We seek the strain along [010] under uniaxial stress for which the density of states near the Fermi level of TiAl6W (C2/m) equals 0.29 states/eV per atom within 0.01 states/eV per atom. The calculations are done with WC using SIESTA 5.4.2. All calculations start from structures that r2SCAN had already relaxed. The set of possible settings was limited to -1.5, 0, +1.5 and +3 %.

We begin at -1.5 %. The result is 0.22 states/eV per atom. Since the first setting lies at one end of the range, a result that is too low leaves only one side open. The search moves to 0 %. This run gives 0.24 states/eV per atom.

By a linear estimate, the target lies at roughly +3.8 %. The run is made at +3 %, the nearest available setting. It returns 0.38 states/eV per atom. The last two runs suggest, on a straight line, a setting of about +1.1 %. The closest available choice is +1.5 %, which gives 0.29 states/eV per atom. The result is within the tolerance. No further runs are needed.